## Biaxial strain in the (001) plane required for a given density of GeO2 (P4_12_12)

This entry determines the biaxial strain in the (001) plane at which the density of GeO2 (P4_12_12) reaches 3.747 g/cm³, within 0.010 g/cm³, using PET-OMat-S calculations in UPET 0.3.1. The data cover the settings -1.2, 0, +1.2 and +2.4 % and no others.

A first calculation at +2.4 % returns 3.551 g/cm³. The value so far is too low. Since stretching a crystal usually lowers its density, the next setting is 0 %, on the side this points to. It gives 3.679 g/cm³. Drawing a straight line through the two latest results puts the target near -1.3 %. At -1.2 %, the nearest setting, the result is 3.748 g/cm³. Here the result is close enough to 3.747 g/cm³ to fall within the tolerance, which ends the search.